**CdS (wurtzite) with the strain along [0001] under uniaxial stress varied to match a required band gap**

Using optB88-vdW in VASP, we searched for the strain along [0001] under uniaxial stress at which the band gap of CdS (wurtzite) equalled 0.96 eV within 0.01 eV. Only 0, +1, +2 and +3 % were open to calculation, so the answer had to be chosen from among these values.

The first run, at 0 %, gave 0.99 eV. With the first run at the end of the available range and its result too high, every remaining candidate lay on one side. We took +1 % next and obtained 0.96 eV. This fell within the tolerance, so the search was complete after two runs.